We determine, through calculations with r2SCAN in VASP 6.6.1, the pressure at which the lattice parameter c of HfAl2PbO6 (P4/mmm) equals 7.381 Å within 0.004 Å. Only the settings 0, 2, 4 and 6 GPa were available for the calculations, and any answer must be drawn from them.

The first run, at 2 GPa, gives 7.406 Å.

The value so far was too high. Because pressure usually shortens the lattice parameters, the next run used 4 GPa, which gave 7.382 Å.

The result falls within the tolerance, which ends the search after two runs.